Using MACE with MACE-MPA-0, we calculate the elastic constant C12 of 14 crystals that contain strontium, one at a time, until one reaches 87 GPa within 4 GPa.

The table below lists the formation energy for every candidate, taken from earlier calculations.

```
candidate    structure  formation energy (eV/atom)
SrZrNi2Sb2         R3m                      -0.675
Sr2HfPbO6        Fm-3m                      -2.646
SrTi3O6         P4/mmm                      -2.832
Sr2ZrPbO6        Fm-3m                      -2.565
SrTi2SnO6       P4/mmm                      -2.823
SrGa3       Cu3Au type                      -0.221
Sr2TiNbO6        Fm-3m                      -3.116
Sr2TiPbO6        Fm-3m                      -2.520
Sr2TiSnO6        Fm-3m                      -2.824
SrZnAl2As         P3m1                      -0.301
SrTiNiAs2        I-4m2                      -0.879
SrFePdGe2        I-4m2                      -0.479
SrCa2BiP        P4/mmm                      -0.905
Sr3TiNb2O9       P-3m1                      -3.047
```

For crystals that contain strontium, earlier results suggest that the elastic constant C12 is mostly lower where the formation energy is higher, and the search follows this trend.

1. The first candidate is Sr2TiPbO6, with an elastic constant C12 of 82 GPa.
2. The result is below the target. Next is Sr2HfPbO6, with a lower formation energy of -2.646 eV/atom, giving 80 GPa.
3. For Sr2HfPbO6, the value went the wrong way despite its formation energy, which shows that other factors matter too. The search goes on. Since the value falls short, we try Sr2TiSnO6, whose formation energy is lower at -2.824 eV/atom. It gives 87 GPa.

This crystal fits the search, and no further candidates need to be checked.